## Search among crystals of space group P4/mmm that contain aluminium for a set entropy at 298 K

This entry records a search among 15 crystals of space group P4/mmm that contain aluminium for one with an entropy at 298 K of 24.63 J/(K·mol of atoms), within 0.40 J/(K·mol of atoms). Candidates are calculated one after another with PBEsol, using VASP.

Known values of mean atomic mass for the candidates are as follows.

| candidate | mean atomic mass (u) |
|---|---|
| Al2NiOs | 75.7 |
| Al2CoOs | 75.8 |
| AlCuPt2 | 120.2 |
| NbAlRu2 | 80.5 |
| ScAlIn2 | 75.4 |
| AlNi | 42.8 |
| Al2Mo | 50.0 |
| NbAlIr2 | 126.1 |
| NbAlRh2 | 81.4 |
| Al2CuIr | 77.4 |
| AlPt5P | 147.6 |
| Al3Cu2Ru | 51.5 |
| Al2NiRh | 53.9 |
| TiAl | 37.4 |
| NbAlCo2 | 59.4 |

For crystals of space group P4/mmm that contain aluminium, previous results suggest that the entropy at 298 K is mostly higher when the mean atomic mass is higher, and the candidates are chosen with this in mind. The first candidate is Al2CuIr, with an entropy at 298 K of 29.20 J/(K·mol of atoms). The result exceeds the target, so a crystal with a lower mean atomic mass is needed. AlNi, with 42.8 u, gives 25.67 J/(K·mol of atoms). Too high, so TiAl is chosen next for its lower mean atomic mass of 37.4 u. Its result is 24.51 J/(K·mol of atoms). This is the crystal being sought, so the search ends here.